We searched 11 crystals of three elements for one with a density of 10.2 g/cm³, within 0.4 g/cm³. Each candidate was calculated in turn with r2SCAN in the unnamed code.

For each candidate, the table gives the known mean atomic mass.

| candidate | mean atomic mass (u) |
|---|---|
| SrAl2Ge2 (P-3m1) | 57.4 |
| Pt2SiGe (P2_1/m) | 122.7 |
| GaInSb2 (P3m1) | 107.0 |
| ZrHfC (R3m) | 93.9 |
| InPt5Si (P4/mmm) | 159.8 |
| W2SiC (P-6m2) | 101.9 |
| ScGaO3 (I4/mcm) | 32.5 |
| Cu2AgRu (P3m1) | 84.0 |
| HfTiAl4 (F-43m) | 55.7 |
| BaRh2P2 (I4/mmm) | 81.0 |
| TaBiO4 (Cmmm) | 75.7 |

Among crystals of three elements, a higher mean atomic mass mostly goes with a higher density, according to earlier results. This trend guided the search.

The first calculation, for ScGaO3, gives 4.6 g/cm³. The result falls short of the target. Cu2AgRu, with its higher mean atomic mass of 84.0 u, gives 10.3 g/cm³. It is therefore the crystal we were looking for. The search took two runs.